Selecting one of the crystals of four elements by its electronic permittivity

Which of 9 crystals of four elements has an electronic permittivity of 12.818, within 0.300? The electronic permittivity is calculated for one candidate at a time, with PBE+D3(BJ) in the unnamed code. Earlier calculations provide the band gap of all candidates. They are collected in the table below.

| candidate | band gap (eV) |
|---|---|
| Al2PBrCl2 (P2/m) | 1.925 |
| Li3Al2GaS6 (C2) | 1.983 |
| AlB3P2N2 (Imm2) | 1.016 |
| LiYI2F2 (R3m) | 1.512 |
| WMo3Se3S5 (Pm) | 0.741 |
| ZnCd3Br2Cl6 (P3m1) | 2.868 |
| BiSbS2I2 (Pmn2_1) | 1.573 |
| Al2Ga2Se3S (P3m1) | 1.069 |
| Zr3HfP4I4 (P3m1) | 1.436 |

In crystals of four elements, the band gap and the electronic permittivity mostly move in opposite directions, as earlier results show. Those with a larger band gap thus tend to have a lower electronic permittivity. This guided the search.

BiSbS2I2 is calculated first. Its electronic permittivity comes out as 10.646. This falls short of the target. Al2Ga2Se3S is chosen next, since its band gap of 1.069 eV is smaller. The result is 7.009. The value for Al2Ga2Se3S moved away from the target, against expectation. The band gap is therefore not the whole story. The search goes on. Since the value is too low, the next candidate should have a smaller band gap. We chose WMo3Se3S5, with 0.741 eV, and found 13.015. This crystal is the one sought. The search needed three runs in total.